The biaxial strain in the (110) plane is sought at which Sr2HfTiO6 (I4/m) has a minimum direct gap of 2.88 eV, within 0.01 eV, using calculations with PBEsol+U in SIESTA 5.4.2. Runs could be performed at 0, +1, +2 and +3 % and at no other settings.

At 0 %, the first run yields 3.05 eV.

The value from the first run, made at an extreme setting, exceeds the target. With the search thus confined to one side, +1 % follows and gives 2.99 eV.

Drawn through the last two runs, a straight line meets the target at about +2.8 %. The next run is at +3 %, the nearest setting, and gives 2.87 eV.

The search thus ends after three runs, the target of 2.88 eV being met within the tolerance.